Finding the pressure that gives NbN (NiAs type) the basal-plane product of resistivity and mean free path I want

Which pressure brings the basal-plane product of resistivity and mean free path of NbN (NiAs type) to 24.683 ×10⁻¹⁶ Ω m², within 0.090 ×10⁻¹⁶ Ω m², can be answered with PBE calculations in VASP, and that is what was done here. Only 0, 5, 10, 15 and 20 GPa are available as settings for the runs.

At 20 GPa, the first result is 23.778 ×10⁻¹⁶ Ω m². The first run used the setting at the very end of the range, and its result was too low, so the search continued with the settings on the only side left, beginning with 15 GPa. It gave 24.255 ×10⁻¹⁶ Ω m². From a straight line through the last two runs, the target should be met at around 10.5 GPa. The closest setting is 10 GPa, and it gives 24.698 ×10⁻¹⁶ Ω m². The result is within the tolerance, which ends the search after three runs.